At which biaxial strain in the (110) plane does the minimum direct gap of SiO2 (P4_12_12) reach 5.41 eV, within 0.01 eV? We answer this with LDA calculations in VASP. Runs can be carried out at 0, +1, +2 and +3 % but not in between or beyond these settings.

Our first run is at 0 % and gives 5.51 eV. With the first run already at an end of the range and its value too high, there was just one direction left to go. Moving that way to +2 % gave 5.44 eV. From a linear estimate based on the last two runs, the target lies at about +2.9 %. Running at +3 %, the nearest available setting, yields 5.41 eV. The result falls within the tolerance, which completes the search in three runs.